We want to find the isotropic strain at which GaN (zinc blende) has a pressure of −3 GPa, give or take 1 GPa. To get there, we run PBE in the unnamed plane-wave code. Keep in mind that the choices are -3, -2.5, -2, -1.5, -1, -0.5, +0.5, +1, +2.5 and +3 %. We can't do a run at any other setting.

Our first run is at −3 %, and it comes out at 19 GPa. The value so far is too high, and we know that compressing the lattice raises the pressure. That points us to −2 %, which gives 12 GPa.

A straight line through the last two runs hits the target at about +0.14 %. The nearest setting we can use is +0.5 %, which gives −2 GPa. That lands inside the tolerance around the target of −3 GPa, so we stop.

Here is the whole sequence of runs, first to last.

```
strain (%)  pressure (GPa)
−3                      19
−2                      12
0.5                     −2
```